### Screening crystals of three elements for a target formation energy

Calculations with LDA in SIESTA, one candidate at a time, look for a formation energy of -3.325 eV/atom within 0.100 eV/atom among 13 crystals of three elements. Below are the mean nearest-neighbour distances of all candidates, as calculated earlier.

| candidate | mean nearest-neighbour distance (Å) |
|---|---|
| VSiO4 (I4_1md) | 1.7730 |
| ScCrO3 (R3c) | 1.9509 |
| BaMg2As2 (P-3m1) | 2.8082 |
| Sn2PbO3 (P4/nmm) | 2.2525 |
| CdTiO3 (Pmc2_1) | 1.9885 |
| VWGe4 (Pmc2_1) | 2.5463 |
| GePb3C2 (P3m1) | 2.3655 |
| TiAlRh2 (P4/mmm) | 2.6032 |
| YAl3Ni2 (P6/mmm) | 2.5281 |
| ZrSi4Ge5 (R3m) | 2.4187 |
| MoSnSe4 (P2/m) | 2.5622 |
| ZnCoTe2 (R3m) | 2.4609 |
| Ba2NbO4 (I4/mmm) | 2.1990 |

Earlier results for crystals of three elements show that a larger mean nearest-neighbour distance mostly goes with a higher formation energy. This guides the choice of candidates. First candidate: VWGe4, -0.099 eV/atom. The result is too high, which points to a smaller mean nearest-neighbour distance. The next candidate is therefore ScCrO3, with a mean nearest-neighbour distance of 1.9509 Å, and it gives -3.226 eV/atom. Match found after two runs: this crystal meets -3.325 eV/atom within tolerance.